Our question: at what pressure does the volume per atom of Li2HfF6 (P-31m) reach 10.98 Å³, within 0.06 Å³? We answer it with vdW-DF3-opt2 calculations in Quantum ESPRESSO 7.5. We can only run the calculation at a fixed set of settings. These are 0, 3, 6 and 9 GPa.

Run one, at 3 GPa, gives 10.51 Å³.

So far the value is too low. Since pressure lowers the volume per atom, the search moves to 0 GPa. That run gives 10.97 Å³.

That meets the tolerance. No further runs are needed.